### The biaxial strain in the (0001) plane that gives AlGaIn2N4 (P3m1) a chosen in-plane stress

The target is an in-plane stress of -4.92 GPa for AlGaIn2N4 (P3m1), within 0.50 GPa. The setting to vary is biaxial strain in the (0001) plane. Each run uses PBEsol in VASP. The settings at which a calculation may be performed are restricted to -1.6, -0.8, +0.8 and +1.6 %.

The first run is at +1.6 %. It gives 4.62 GPa. So far the result was too high. It is known that more stretching needs more tensile stress. That pointed to -0.8 % as the next setting. The run gave -2.54 GPa. Draw a straight line through the last two results. It meets the target near -1.60 %. The closest setting is -1.6 %, which gives -5.20 GPa. This is within the tolerance. The search ends here.

All runs are collected in the table below. The order is the order of calculation.

```
strain (%)  in-plane stress (GPa)
1.6                          4.62
-0.8                        -2.54
-1.6                        -5.20
```